Task: find the share of Li replaced by Na that gives Li2O (antifluorite) a maximum zone-centre vibration frequency of 574.12 cm⁻¹, within 20.00 cm⁻¹. The answer comes from PET-OMAD-S calculations done in UPET 0.3.1. A run can be set up at 0, 25, 87.5 and 100 %, but not at any other setting.

The search starts at 100 %. The result is 343.26 cm⁻¹. The first result, from a setting at the edge of the range, falls short of the target. What is left lies on one side of that setting. The run with 25 % follows, and its result is 570.51 cm⁻¹. That lies within the tolerance around the target of 574.12 cm⁻¹. The search stops here.